Calculations with r2SCAN in the unnamed code were used to determine at which share of Ga replaced by In the formation energy of Ga2TeS2 (I4_1md) comes to -0.7006 eV/atom, within 0.0030 eV/atom. Runs are available at 0, 25, 50, 75 and 100 % and at no other settings, which means the setting in question can only be one of these.

A first calculation at 0 % yields -0.7143 eV/atom. The first run sat at one end of the available settings, and its value came out too low. That left settings on one side only, so the search moved to 50 %, which gave -0.6864 eV/atom. From a straight line through the last two runs, the target should be reached at about 25 %. The next run is therefore made at 25 %, the nearest setting available, and gives -0.6998 eV/atom. That is close enough to -0.7006 eV/atom to fall within the tolerance, and no further runs were needed.